Goal: a volume per atom of 26.63 Å³ for CdSe (wurtzite), within 0.06 Å³, by choice of pressure. The runs are done with LDA in CP2K. The calculations can be set up for the following settings and no others: 0, 1, 2 and 3 GPa.

A first run at 0 GPa returns 27.55 Å³. So far the result is too high. We know that pressure lowers the volume per atom. This points to 1 GPa as the next setting, which gives 27.09 Å³. A straight line through the last two runs reaches the target at about 2.0 GPa. The nearest available setting is 2 GPa, which gives 26.66 Å³. This meets the target of 26.63 Å³ within the tolerance, and the search stops.